Reaching a chosen volume per atom in Li2TaNbO6 (R3) by adjusting strain along [11-20] under uniaxial stress

Calculations with PBEsol in VASP 6.6.1 are used to determine the strain along [11-20] under uniaxial stress at which the volume per atom of Li2TaNbO6 (R3) comes to 10.585 Å³, within a tolerance of 0.010 Å³. For this question we are restricted to runs at -2.4, -1.2, 0, +1.2 and +2.4 %.

We begin at 0 %, where the calculation yields 10.511 Å³. The result up to this point is too low. It is known that stretching a crystal usually gives it more volume, so the setting has to be shifted accordingly, and with +2.4 % the calculation gives 10.664 Å³.

The linear estimate based on the two most recent runs is about +1.2 %. Since +1.2 % is the nearest setting available, we calculate there and find 10.586 Å³. With this result inside the tolerance, the search stops, having taken three runs in total.